Our aim is a crystal with a net spin moment per atom of 1.63 μB, within 0.06 μB, among 13 crystals of space group Pm. We calculate candidates one after the other with r2SCAN in VASP 6.6.1. We relax the crystal structures with PBE before these calculations. The table shows the density of states near the Fermi level of every candidate, taken from earlier calculations.

| candidate | DOS within 0.2 eV of the Fermi level (states/eV per atom) |
|---|---|
| Hf3MoSi4 | 0.38 |
| FeMoSbP | 0.61 |
| FeMoBiP | 0.78 |
| V2NiPt3Si2 | 0.53 |
| Fe3Mo3GeSn | 0.55 |
| Co2Pd4SiGe2 | 0.39 |
| Fe4CoNi4Pt | 0.67 |
| CoNi3Ag2Sn2 | 0.56 |
| FeMoPbP | 0.67 |
| MnFe3B4 | 0.53 |
| MnFe4Pd3Pt2 | 0.60 |
| Co2Ni2PtSi3 | 0.52 |
| CoRu3Si4 | 0.55 |

Among crystals of space group Pm, a higher density of states near the Fermi level mostly goes with a larger net spin moment per atom, according to earlier results. The search uses this to pick candidates.

For MnFe3B4, the first candidate, we get 1.00 μB. The result is too low, so we move to a crystal with a higher density of states near the Fermi level: Fe4CoNi4Pt, with 0.67 states/eV per atom. It gives 1.65 μB. With this result the crystal matches 1.63 μB, and the search stops after two runs.